A search among crystals that contain indium for a chosen band gap

We look among 11 crystals that contain indium for one with a band gap of 0.559 eV, within 0.040 eV. The band gap is calculated with PBE in SIESTA, one candidate after another.

The table below gives the mean atomic mass of each candidate, which is known beforehand.

```json
[
  {"candidate": "Sc6AlInN8 (P2/m)", "mean atomic mass (u)": 32.7},
  {"candidate": "AlIn4SbAs5P (Cm)", "mean atomic mass (u)": 84.5},
  {"candidate": "Sc2AlInN4 (Cmmm)", "mean atomic mass (u)": 36.0},
  {"candidate": "Ga5InN6 (Cm)", "mean atomic mass (u)": 45.6},
  {"candidate": "YScInN3 (Cmmm)", "mean atomic mass (u)": 48.5},
  {"candidate": "InBP2 (P3m1)", "mean atomic mass (u)": 46.9},
  {"candidate": "InNi2Sb (Heusler)", "mean atomic mass (u)": 88.5},
  {"candidate": "InAgS2 (P-4m2)", "mean atomic mass (u)": 71.7},
  {"candidate": "ZnIn2SnO6 (R-3)", "mean atomic mass (u)": 51.0},
  {"candidate": "Sc3InN (Pm-3m)", "mean atomic mass (u)": 52.7},
  {"candidate": "ZnIn2Ge (Cmcm)", "mean atomic mass (u)": 91.9}
]
```

Earlier results for crystals that contain indium show that those with a higher mean atomic mass mostly have a smaller band gap. We use this to guide the choice among the candidates.

The first candidate is ZnIn2Ge. Its band gap is 0.000 eV. To raise the value, the next candidate is InAgS2, with a lower mean atomic mass, namely 71.7 u. Its result is 0.263 eV. From a straight line through the two latest results, the target should be near a mean atomic mass of 49.0 u. The nearest candidate left is YScInN3, at 48.5 u, with a result of 0.575 eV. With this value inside the tolerance, the search is complete after three runs, and this crystal is the one sought.